# Finding the strain along [100] under uniaxial stress that gives GeSnO4 (Cmmm) the wanted minimum direct gap

The aim here is to find the strain along [100] under uniaxial stress at which the minimum direct gap of GeSnO4 (Cmmm) reaches 0.668 eV, within 0.010 eV. The calculations use PBEsol in VASP 6.6.1. Only the settings 0, +1.5, +3 and +4.5 % were available for the calculations.

The first run, at +3 %, gives 0.745 eV. Since the value is too high and one run leaves the direction open, we add a run at 0 %, giving 0.929 eV. A linear estimate from the last two runs puts the target near +4.3 %, so we run at +4.5 %, the closest setting available, and get 0.670 eV. With this result inside the tolerance, we can stop the search.